Biaxial strain in its plane and the mean nearest-neighbour distance of PtS2 (single layer)

Sought here is the biaxial strain in its plane at which PtS2 (single layer) attains a mean nearest-neighbour distance of 2.409 Å, within 0.002 Å, as calculated with PBEsol in GPAW. Only the following settings are available for the runs: 0, +1, +2 and +4 %.

A first run at 0 % results in 2.378 Å. So far the value is too low. Since stretching a crystal usually moves its atoms apart, the next setting lies on the side that corrects this, and +2 % gives 2.393 Å. The last two runs, joined by a straight line, point to about +4.1 %. Taking the nearest setting, +4 %, gives 2.409 Å. Since the result falls within the tolerance of the target, the search ends.

For reference, the complete set of runs is tabulated here in chronological order.

```
strain (%)  mean nearest-neighbour distance (Å)
0                                         2.378
2                                         2.393
4                                         2.409
```